This memo sets out a search among 12 crystals that contain yttrium for a maximum zone-centre phonon frequency without LO shift of 375.6 cm⁻¹ within 20.0 cm⁻¹, calculating one candidate at a time with r2SCAN in the unnamed plane-wave code. Values of mean nearest-neighbour distance from earlier calculations are available for all candidates and are given here.

```
candidate          mean nearest-neighbour distance (Å)
YGa2N3 (P-3m1)                                    2.20
YSc2In2N5 (Imm2)                                  2.29
YAl2Si2 (P-3m1)                                   2.59
YSc2In2N5 (Immm)                                  2.28
Y2ScAu3O6 (C2/m)                                  2.08
Y3MgN (Pm-3m)                                     2.64
YTaC2 (R-3m)                                      2.31
YNi2P2 (I4/mmm)                                   2.40
LaLu2YO6 (P4/mmm)                                 2.26
YSc3InN5 (I4mm)                                   2.24
YB2 (P6/mmm)                                      2.17
YAlO3 (I4/mcm)                                    1.96
```

Earlier results for crystals that contain yttrium show that those with a larger mean nearest-neighbour distance mostly have a lower maximum zone-centre phonon frequency without LO shift. This guides the choice of candidates.

The first candidate is YAlO3, with a maximum zone-centre phonon frequency without LO shift of 804.0 cm⁻¹.

Since the value is too high, the search moves to a larger mean nearest-neighbour distance and takes YNi2P2 (2.40 Å), which yields 382.5 cm⁻¹.

That matches the target of 375.6 cm⁻¹, so this is the crystal being looked for.